This section determines the biaxial strain in the (010) plane required for Sr2TaBiO6 (Amm2) to reach a volume per atom of 16.116 Å³ within 0.040 Å³. All runs were performed in VASP at the PBEsol level. Of all conceivable settings, runs are possible only at -2, -1, 0, +1 and +2 %.

At 0 %, the first calculation yielded 16.438 Å³. As the result is too high and stretching a crystal usually gives it more volume, the search was moved accordingly. With -1 %, 16.265 Å³ was obtained. From a straight line through the last two points, the target is expected at approximately -1.9 %, so the nearest available setting, -2 %, was used next, giving 16.105 Å³. The target of 16.116 Å³ is thereby met within the tolerance, and the search was stopped.

The sequence of runs is reproduced in the table that follows.

```
strain (%)  volume per atom (Å³)
0                         16.438
-1                        16.265
-2                        16.105
```